Among 15 crystals that contain tin, one with a shear modulus of 100.4 GPa within 2.0 GPa is sought. Each candidate is calculated separately using PET-OMAD-S in UPET 0.3.1.

For each candidate, the mean nearest-neighbour distance is already known from earlier calculations and is shown in the table.

| candidate | structure | mean nearest-neighbour distance (Å) |
|---|---|---|
| HfSnS4 | Imma | 2.5437 |
| Sn6Te3Se2S | C2/m | 2.9746 |
| Si3GeSn2 | P3m1 | 2.4835 |
| Cd3SnTe4 | P4/mmm | 3.0014 |
| Ge5Sn3 | P-43m | 2.5506 |
| Si5Ge3Sn4 | Cm | 2.4508 |
| SiGe2Sn3C6 | Cm | 1.9804 |
| SiSn | zinc blende | 2.5952 |
| HfNiSn | half-Heusler | 2.6165 |
| YPd2Sn | Heusler | 2.8968 |
| Sn4AsP3 | Pm-3m | 2.7819 |
| TiSnAs2Te2 | Imm2 | 2.7880 |
| CuAg11Sn4 | Fmm2 | 2.8736 |
| Sn4TeS3 | R-3m | 2.9108 |
| Pt2SnPb7 | Cm | 2.8618 |

For crystals that contain tin, earlier results indicate that the shear modulus is mostly lower when the mean nearest-neighbour distance is larger. This rule guided the next choice.

The first calculation is for HfSnS4 and gives 28.8 GPa.

The value is below the target, and SiGe2Sn3C6, with a smaller mean nearest-neighbour distance of 1.9804 Å, is tried next. It gives 100.9 GPa.

The search ends here, as this crystal fits the target. In total, two runs were made.